# Search over share of Sb replaced by As for a target lattice parameter c of AlGa3Sb4 (Amm2)

At which share of Sb replaced by As does the lattice parameter c of AlGa3Sb4 (Amm2) come to 11.7710 Å, to within 0.0500 Å? Calculations with MACE-MPA-0 in MACE are used to find out. Permitted settings for the runs: 0, 25, 50, 75 and 100 %.

A first calculation at 100 % yields 11.4650 Å. Because the first run was made at an end setting and gave a value below the target, the search can continue on one side only. The next run uses 75 % and gives 11.7510 Å. This meets the target of 11.7710 Å within the tolerance, and the search stops here.